Calculations with PET-OMAD-S in UPET are used to find a suitable share of Sb replaced by Bi for LaSb (rock salt). The target is a mean nearest-neighbour distance of 3.265 Å. The tolerance is 0.003 Å. Calculations are restricted to the settings 0, 25, 50, 75 and 100 %.

Run one uses 75 %. It yields 3.285 Å. The result lies above the target. The direction of change is not yet known. The next run, at 100 %, gives 3.296 Å. The last two results define a straight line. This line meets the target at about 30 %. The next run uses the nearest setting, 25 %, and gives 3.257 Å. The linear estimate through the two latest points is 40 %. Rounded to an available setting, this is 50 %. The calculation there gives 3.272 Å. No available setting meets the tolerance. The neighbouring settings 25 % and 50 % give results on either side of 3.265 Å. Of the two, 50 % comes closest, with 3.272 Å. Linear interpolation places the target near 38 %.